Searching among crystals of space group Pc for a chosen minimum direct gap

The aim of this search is to find which of 13 crystals of space group Pc has a minimum direct gap of 2.24 eV, within 0.10 eV. The minimum direct gap is calculated with PBEsol in Quantum ESPRESSO for one candidate at a time.

The mean nearest-neighbour distance of each candidate, known from earlier calculations, is listed in the table below.

```
candidate  mean nearest-neighbour distance (Å)
HfSnS4                                    2.54
BeAg2SiO4                                 1.81
HgSe2C2                                   1.72
Na2CaZrS4                                 2.60
NaLiI2O6                                  1.88
CaLi2ZrS4                                 2.54
ZrTiO4                                    1.91
Cs2ZnCdO3                                 2.26
AlIn3N4                                   2.02
Li2BeSiO4                                 1.71
NaAgI2O6                                  1.91
ScIn3N4                                   2.12
CaZrHg2S4                                 2.54
```

Among crystals of space group Pc, earlier results show that those with a larger mean nearest-neighbour distance mostly have a smaller minimum direct gap. This trend guided the choice of candidates.

The first calculation is made for Na2CaZrS4 and gives 1.73 eV. Since the result lies below the target, the next candidate should have a smaller mean nearest-neighbour distance. This is HfSnS4, with 2.54 Å, and its calculation gives 0.41 eV. Against the rule of thumb, HfSnS4 lies further from the target than the previous candidate. Evidently the mean nearest-neighbour distance is not all that counts, and further candidates are considered. With the result too low, AlIn3N4 is chosen next for its smaller mean nearest-neighbour distance of 2.02 Å. It gives 0.43 eV. The value falls short of the target, and the search therefore moves to a smaller mean nearest-neighbour distance. For Li2BeSiO4, with a mean nearest-neighbour distance of 1.71 Å, the result is 6.26 eV. This is too high, so a crystal with a larger mean nearest-neighbour distance is tried next: NaAgI2O6, whose mean nearest-neighbour distance is 1.91 Å. It gives 2.15 eV. This value meets the target within the tolerance, so this crystal is the one being looked for.